Which of 16 films with (010) faces that contain arsenic has an ionisation energy of 4.9 eV within 0.1 eV? To answer this, candidates were calculated one after another using PBEsol as implemented in GPAW. Earlier calculations provide the mean nearest-neighbour distance for every candidate. These values are collected in the following table.

```
candidate,crystal structure,film,mean nearest-neighbour distance (Å)
Al4AsP3(010),Cm,3.9 Å,2.31
AlB3As2P2(010),Cm,8.5 Å,2.03
GaAgAsBr(010),Cc,4.2 Å,2.44
GaIn3Sb2As2(010),Cm,8.8 Å,2.59
Al2AsP(010),Pmc2_1,13.6 Å,2.39
AlGa2As3(010),Imm2,12.1 Å,2.45
CdAs(010),Pbca,3.9 Å,2.56
Al3As2P(010),Cc,11.9 Å,2.39
AlGa4As5(010),Cm,8.1 Å,2.45
Al4SbAs2P(010),Cm,10.2 Å,2.43
RbYCdAs2(010),Cmc2_1,22.5 Å,2.84
In3SbAsP(010),Cm,8.7 Å,2.59
Ga3InAs4(010),Cm,6.1 Å,2.47
LiAsSe2(010),Cc,5.4 Å,2.44
GaInAs2(010),Cm,6.2 Å,2.51
AlIn4As2P3(010),Cm,8.3 Å,2.48
```

Among films with (010) faces that contain arsenic, a larger mean nearest-neighbour distance has in earlier results mostly gone with a lower ionisation energy. The selection of candidates was guided accordingly.

1. The calculation for GaIn3Sb2As2(010), the first candidate, gives 4.7 eV.
2. The result is under the target, so we moved to GaInAs2(010), a crystal with a smaller mean nearest-neighbour distance (2.51 Å). Its value is 5.0 eV.

This crystal is therefore the one sought, and the search ends here.